### Searching crystals that contain gallium for a wanted band gap

Among 12 crystals that contain gallium, the one with a band gap of 0.949 eV is to be found, to within 0.080 eV. The candidates are calculated one at a time in FLEUR MaX-R8.1 with LDA (VWN). The crystal structures used here had been relaxed beforehand with a different method, PBEsol. The table below gives the known mean atomic mass of all candidates.

| candidate | mean atomic mass (u) |
|---|---|
| Al2GaInN4 (P-42m) | 37 |
| GaBP2 (P-4m2) | 36 |
| Cs2GaAgCl6 (Fm-3m) | 66 |
| GaAlP2 (R3m) | 40 |
| InGaZnO4 (R3m) | 45 |
| Ga2CdO4 (spinel) | 45 |
| Al2GaAs3 (P3m1) | 58 |
| ScGaO3 (R3c) | 33 |
| GaTlAsP (R3m) | 95 |
| Al3GaSb4 (P-43m) | 80 |
| Zn3Ga2Ag3 (P-6m2) | 82 |
| GaCuO2 (P6_3/mmc) | 41 |

From earlier results it is known that, for crystals that contain gallium, the band gap is mostly smaller when the mean atomic mass is higher. This rule, which is limited to crystals that contain gallium, is followed here.

A value of 0.371 eV is obtained for Al3GaSb4, the first candidate. A lower mean atomic mass should bring the value up, so Cs2GaAgCl6 is chosen, with 66 u. Its result is 0.562 eV. A linear estimate from the last two results gives a mean atomic mass of about 38 u for the target. Among those left, Al2GaInN4 is nearest with 37 u. It gives 1.948 eV. If a straight line is drawn through the last two results, the target is expected at a mean atomic mass of about 58 u. The closest candidate left is Al2GaAs3 (58 u), for which 0.930 eV is obtained. Since the result is close enough to the target, 0.949 eV, this crystal is taken as the answer.